A band gap of 3.2 eV, within 0.2 eV, is sought among 10 crystals of space group Cmc2_1. For this purpose, the candidates are calculated individually with Quantum ESPRESSO at the PBEsol level. The volume per atom of each candidate, known from earlier calculations, is listed in the following table.

```
candidate	volume per atom (Å³)
Zn3Se2S	21.253
Ti2SN2	17.646
Rb2S3	28.813
TaAlO4	11.858
BaSrCdP2	27.597
Si2N2O	11.989
Ti2SeN2	18.191
BaSrHgP2	27.473
Sc2ZrO5	13.332
BaSrZnP2	25.872
```

Among crystals of space group Cmc2_1, earlier results indicate that the band gap is mostly smaller where the volume per atom is larger. This trend was used in selecting candidates.

Starting with Ti2SeN2, a value of 0.8 eV is obtained. A crystal with a smaller volume per atom is required because the result lies below the target. TaAlO4, with a volume per atom of 11.858 Å³, is calculated next and gives 3.3 eV. With 3.3 eV, the value for TaAlO4 lies within the tolerance of the target of 3.2 eV, and the search is concluded.